For Mg (hcp), which pressure gives a mean nearest-neighbour distance of 3.1363 Å, within 0.0030 Å? I find out by running PBEsol calculations in Quantum ESPRESSO. Runs are available at 0, 0.5, 1 and 2 GPa and at no other setting.

Starting at 0 GPa, I obtain 3.1660 Å. The value so far is too high. Since pressure usually brings the atoms closer together, I know which side to search on, and I try 0.5 GPa next. It gives 3.1518 Å. Drawing a straight line through the last two results, I expect the target near 1.05 GPa. I run the closest available setting, 1 GPa, and get 3.1383 Å. The result lies within the tolerance, so I am done after three runs.